Searching crystals that contain silver for a given maximum zone-centre phonon frequency without LO shift

Which of 14 crystals that contain silver has a maximum zone-centre phonon frequency without LO shift of 204.2 cm⁻¹, within 10.0 cm⁻¹? I worked through them one at a time with PET-MAD-S 1.6 calculations in UPET. For each candidate, the mean nearest-neighbour distance is known from earlier calculations and is shown below.

| candidate | structure | mean nearest-neighbour distance (Å) |
|---|---|---|
| Ag2SiSn | Pmn2_1 | 2.69 |
| CuAg5Sb2 | Pm | 2.89 |
| Al3CuAg | P3m1 | 2.52 |
| K2AgI3 | P-3m1 | 3.31 |
| Ba2Ag2SeC | P-6m2 | 2.75 |
| NaAgF2 | R-3m | 2.33 |
| In2Ag3Au3 | Pmm2 | 2.87 |
| Ag2SnSeS2 | Cmc2_1 | 2.47 |
| CuAgSn8 | C222 | 2.79 |
| LuZnAgP2 | P3m1 | 2.55 |
| Cs2AgPdF6 | Fm-3m | 2.31 |
| Ag2PdO2 | Immm | 2.13 |
| Zn4GaAgOs2 | R-3m | 2.61 |
| CuAg5Bi2 | Pmm2 | 2.84 |

For crystals that contain silver, earlier results show that those with a larger mean nearest-neighbour distance mostly have a lower maximum zone-centre phonon frequency without LO shift, so I used that to guide the choice.

First I calculated CuAgSn8 and got 149.1 cm⁻¹. To bring the value up, Zn4GaAgOs2 is chosen for its smaller mean nearest-neighbour distance (2.61 Å). Result: 210.7 cm⁻¹. That matches 204.2 cm⁻¹, so this is the crystal I was after, found in two runs.